## Share of Si replaced by Ge required for a target distance to the site's neighbours of CoSi2 (fluorite)

The share of Si replaced by Ge is sought at which CoSi2 (fluorite) has a distance to the site's neighbours of 2.3573 Å within 0.0030 Å. Each run is a PBE calculation in VASP 6.6.1. Calculations are available only at 0, 6.25, 12.5 and 25 %.

The first run, at 25 %, gives 2.3800 Å. With the first run at an extreme setting giving too high a value, the search can continue on one side only. It continues with 12.5 %, which gives 2.3702 Å. Not far enough yet. Continuing to 0 % gives 2.3201 Å. The results at 0 % and 12.5 % bracket the target. A run at 6.25 %, between them, gives 2.3592 Å. This meets the target within the tolerance, and no further runs are needed.